The search covered 8 crystals that contain gallium, and the aim was a minimum direct gap of 0.55 eV, within 0.06 eV. The minimum direct gap was obtained for each candidate in turn with PBE+D3(BJ) in GPAW. Before these calculations, the structures had been relaxed with a different method, PBE.

The mean atomic mass of each candidate was already known and is listed in the following table.

| candidate | structure | mean atomic mass (u) |
|---|---|---|
| GaIn2P3 | P3m1 | 65.38 |
| LiGaC | P6_3/mmc | 29.56 |
| AlGaS3 | R-3 | 38.58 |
| Al2Ga5InN8 | Cm | 39.34 |
| Al2Ga5InAs8 | Cm | 69.80 |
| AlGa5P6 | Cm | 46.79 |
| GaInAsP | R3m | 72.61 |
| Ga3NO3 | R-3m | 38.74 |

For crystals that contain gallium, earlier work had found that the minimum direct gap tended to be smaller when the mean atomic mass was higher. This served as a guide in choosing candidates.

1. The search began with GaInAsP, which gave 0.18 eV.
2. As the value was below the target, GaIn2P3 was calculated next, having a lower mean atomic mass, 65.38 u. It gave 0.43 eV.
3. Since the result was too low, the search moved to AlGa5P6, a crystal with a lower mean atomic mass of 46.79 u. Its value was 1.70 eV.

The search concluded after three runs without identifying the crystal. The interval from 46.79 u to 65.38 u was where its mean atomic mass should have fallen, as judged from the results and the rule that had directed the search. None of the untried candidates had a value in that range. The closest value recorded was 0.43 eV, belonging to GaIn2P3.